As2SeSBr2 (P2_1/m): setting the band gap through the choice of share of Br replaced by Cl

To find the share of Br replaced by Cl at which As2SeSBr2 (P2_1/m) has a band gap of 1.103 eV (within 0.004 eV), I ran a series of LDA calculations in CP2K 2026.2. These values refer to structures relaxed beforehand with PBE+D3(BJ). Calculations can only be run at the following settings: 0, 25, 50, 75 and 100 %.

At 25 %, the calculation gives 1.046 eV.

This falls short of the target. To find out which direction raises it, a second run at 0 % was made, giving 1.039 eV.

This took the value further from the target. A run on the other side, at 75 %, gave 1.112 eV.

The next setting, 50 %, lies between 25 % and 75 %, whose results bracket the target. It gave 1.103 eV.

This meets the target within the tolerance. The search is complete after four runs.